Target volume per atom of CaZn2Cu3 (Cmmm): scan over strain along [100] under uniaxial stress

Calculations with r2SCAN in GPAW were run for CaZn2Cu3 (Cmmm) to find the strain along [100] under uniaxial stress giving a volume per atom of 15.83 Å³, within 0.02 Å³. Runs were limited to -3, -1.5, 0, +1.5 and +3 %, and the answer was sought among these settings only.

Starting at −1.5 %, the calculation returned 15.62 Å³.

So far the value had been too low. It is established that stretching a crystal usually gives it more volume, so +1.5 % was chosen for the next run, and it gave 15.83 Å³.

This met the requirement, and no further runs were made.